# The strain along [001] under uniaxial stress at which Sr2ZnBi2 (Ibam) reaches the wanted volume per atom

For Sr2ZnBi2 (Ibam), we want a volume per atom of 34.19 Å³ (within 0.03 Å³) and ask which strain along [001] under uniaxial stress gives it. Calculations with PBE in VASP were used to find out. The calculations could be done at -1.2, 0, +1.2 and +2.4 % only.

The run at 0 % comes out at 34.41 Å³. Our current value is too high. From physics we expect that stretching a crystal usually gives it more volume. Following that, we chose -1.2 %, and it gave 34.19 Å³. With 34.19 Å³ at -1.2 %, the target is met. Altogether this took two runs.